**Matching a prescribed bulk modulus within a set of crystals of space group P4/mmm**

I want to find, among 12 crystals of space group P4/mmm, one with a bulk modulus of 293.36 GPa, within 10.00 GPa. I compute the candidates one after another with rev-vdW-DF2 in CP2K. Before starting, I collect the known mean nearest-neighbour distance of each candidate from earlier calculations in a table.

```
candidate  mean nearest-neighbour distance (Å)
TiNbN2                                  2.1705
LaSn2Pb                                 3.4754
CaYSbS                                  2.9820
HfNbC2                                  2.2706
TiMoN2                                  2.1421
ZrTiC2                                  2.2636
Na2HF                                   2.3181
Cd2TeS                                  2.9199
K3BaSe2Br                               3.2782
Sn2TeS                                  3.1063
K3BaSe2I                                3.3570
AgPt                                    2.7760
```

Earlier results for crystals of space group P4/mmm show that those with a larger mean nearest-neighbour distance mostly have a lower bulk modulus. I use this to guide the choice of the next candidate.

1. My first calculation is for AgPt. It gives 167.77 GPa.
2. The last value is too low. I continue with ZrTiC2, whose mean nearest-neighbour distance of 2.2636 Å is smaller, and get 234.97 GPa.
3. Since the result falls short of the target, I choose TiMoN2, with a smaller mean nearest-neighbour distance of 2.1421 Å. It yields 310.12 GPa.
4. From a straight line through the previous two points, I expect the target at a mean nearest-neighbour distance of roughly 2.1692 Å. I calculate TiNbN2 (2.1705 Å), the nearest one left, and obtain 298.29 GPa.

That matches the target of 293.36 GPa within the tolerance, and I stop after four runs.